# A search among crystals of three elements for a crystal with a given effective hole mass

The task is to find, among 12 crystals of three elements, a crystal with an effective hole mass of 1.232 mₑ to within 0.200 mₑ. Each candidate is calculated in turn with PBEsol in ABINIT 10.8.3.

The table below gives the minimum direct gap of each candidate, taken from earlier calculations.

| candidate | structure | minimum direct gap (eV) |
|---|---|---|
| InHF2 | P4/mmm | 2.09 |
| ScAlN2 | P-4m2 | 2.85 |
| GaAlSb2 | I-42d | 0.73 |
| AlInP2 | P3m1 | 1.54 |
| LaNbO4 | P-4m2 | 2.05 |
| HfSi4C5 | I-4 | 1.91 |
| CaPbF4 | R-3m | 4.87 |
| Y2SeO2 | I4/mmm | 2.47 |
| RbSnF3 | cubic perovskite | 1.48 |
| La2MoO6 | P-31m | 1.76 |
| GaAl3As4 | P3m1 | 1.05 |
| LiSbS2 | P3m1 | 0.75 |

Previous results for crystals of three elements suggest that their effective hole mass mostly rises with the minimum direct gap, being larger where the minimum direct gap is larger. This relation guided which candidates were tried.

1. Starting with AlInP2, the calculated effective hole mass is 0.295 mₑ.
2. The result is below the target, so LaNbO4, with a larger minimum direct gap of 2.05 eV, is calculated next and gives 7.240 mₑ.
3. To bring the result down, we choose a crystal with a smaller minimum direct gap, La2MoO6 at 1.76 eV, which gives 1.116 mₑ.

This crystal therefore meets the target of 1.232 mₑ, which completes the search after three runs.